### Volume per atom of SiO2 (P3_121) as a function of pressure

Using VASP 6.6.1 with LDA, we search for the pressure that brings the volume per atom of SiO2 (P3_121) to 11.5 Å³ within 0.1 Å³. The accessible settings are restricted to 0, 3, 6, 9 and 12 GPa.

Starting at 0 GPa gives 12.3 Å³. With the value too high, the next step follows from physics: pressure lowers the volume per atom. Hence 6 GPa, giving 10.9 Å³. The last two results, joined by a straight line, meet the target near 3.4 GPa. At 3 GPa, the closest available setting, the value is 11.5 Å³. This satisfies the tolerance, and the search is complete after three runs.

Runs are summarized below in the sequence in which they were carried out.

```
pressure (GPa)  volume per atom (Å³)
0                               12.3
6                               10.9
3                               11.5
```